**Target mean nearest-neighbour distance for ZnAl2O4 (spinel): search over pressure**

The pressure is sought at which ZnAl2O4 (spinel) has a mean nearest-neighbour distance of 1.899 Å, to within 0.001 Å. The mean nearest-neighbour distance is calculated with rigid-ion Morse using LAMMPS 22 Jul 2025. Runs can be performed at 0, 3, 6 and 12 GPa, and at no other setting.

Starting at 0 GPa, the calculation returns 1.914 Å. It is known that pressure usually brings the atoms closer together. As the value was too high, the search moved to 6 GPa, and the result was 1.899 Å. The deviation from the target is within the tolerance. The search therefore ends.